The biaxial strain in the (0001) plane at which the volume per atom of MgGeO3 (R32) attains 9.724 Å³, to within 0.030 Å³, is to be determined. For this purpose, calculations are carried out with rigid-ion Morse using LAMMPS. The settings open to calculation are restricted to -2.4, -1.2, 0, +1.2 and +2.4 %.

A first calculation is made at +2.4 %, giving 10.142 Å³.

Because the current result is too high and stretching a crystal usually gives it more volume, the search proceeds to 0 %. The value found there is 9.792 Å³.

The change was in the right sense but insufficient. A run further on, at −2.4 %, follows and yields 9.459 Å³.

Since the target falls between the values obtained at −2.4 % and 0 %, a run at −1.2 %, which lies between these settings, follows. The result is 9.624 Å³.

The target of 9.724 Å³ lies between the results for the neighbouring settings −1.2 % and 0 %, but neither result falls within the tolerance. The closest is obtained at 0 %, with 9.792 Å³. A linear interpolation between the two results reaches the target at about −0.5 %.

All runs described in the preceding paragraphs are collected in the following table, in the order in which they were performed.

| strain (%) | volume per atom (Å³) |
|---|---|
| 2.4 | 10.142 |
| 0 | 9.792 |
| −2.4 | 9.459 |
| −1.2 | 9.624 |